**Reaching a set minimum direct gap in InAlN2 (P3m1) by changing the strain along [0001] under uniaxial stress**

The question is at which strain along [0001] under uniaxial stress the minimum direct gap of InAlN2 (P3m1) reaches 0.949 eV, within 0.010 eV. We answer it with PBE calculations in VASP. The settings we can actually compute are -1, 0, +1 and +2 %, and no others.

Run one, at 0 %: 0.875 eV.

The value falls short, but one run gives no direction. At +2 % we get 0.703 eV.

Fit a straight line to the last two results and the target lands at roughly −0.9 %. At −1 %, the nearest setting, we get 0.953 eV.

The result matches 0.949 eV within the tolerance, which ends the search after three runs.